## Which of the crystals that contain nitrogen has the wanted mean nearest-neighbour distance

The task is to find, among 10 crystals that contain nitrogen, one whose mean nearest-neighbour distance is 2.0728 Å, within 0.0200 Å. I calculate candidates one by one with PET-OMAD-S in UPET.

The table below lists the mean atomic mass of each candidate, which is already known.

```
candidate             mean atomic mass (u)
TiNbVN3 (Imm2)                        39.0
ZrSi5N8 (F-43m)                       24.6
In2PN (P-4m2)                         68.7
Nb2CN (Imma)                          53.0
HfTiTaN3 (P-3m1)                      74.9
MgTiIn2N4 (P-6m2)                     44.7
In2PN (R3m)                           68.7
TiMo5N6 (C2/m)                        51.0
KNa3Cu4Mo4N8 (I-4m2)                  42.9
Ge2SiN4 (Cc)                          32.8
```

I let earlier results for crystals that contain nitrogen guide the choice. In those, the mean nearest-neighbour distance is mostly larger where the mean atomic mass is higher.

I start with TiMo5N6, which gives 2.1361 Å.

The value is too high. Next is MgTiIn2N4, with a lower mean atomic mass of 44.7 u, and it gives 2.0726 Å.

This lies within the tolerance, so the search ends with this crystal after two runs.